### Strain normal to the plane of Si5Ge2Sn (P3m1) as a function of biaxial strain in the (0001) plane

Which biaxial strain in the (0001) plane gives Si5Ge2Sn (P3m1) a strain normal to the plane of -0.7 % within 0.1 %? Calculations with PET-OMat-S in UPET answer this. Only -1.6, -0.8, +0.8 and +1.6 % can be used as settings for the runs.

At +0.8 %, the first calculation yields -0.3 %. The search moves to +1.6 %, because the value is too high and a crystal that is stretched in a plane usually gets thinner across it. The result there is -0.7 %. The tolerance is met, and the search concludes.